The question addressed was at what pressure the maximum atomic spin moment of VFeNiSi (I-4m2) would be 1.048 μB, with a tolerance of 0.010 μB. It was answered by a series of PBE calculations in SIESTA 5.4.2. No settings other than 0, 4, 8, 12 and 16 GPa could be used for the runs.

The initial setting was 0 GPa, for which 1.316 μB was obtained.

Because the opening run sat at an extreme of the range and its result exceeded the target, the search continued from the one side left open. Setting 8 GPa was tried next and yielded 1.172 μB.

Drawing a straight line through the two most recent results gave an estimate of about 14.9 GPa. At 16 GPa, the nearest setting available, the value was 1.051 μB.

This value satisfied the tolerance set for the target, and the search finished after three runs in total.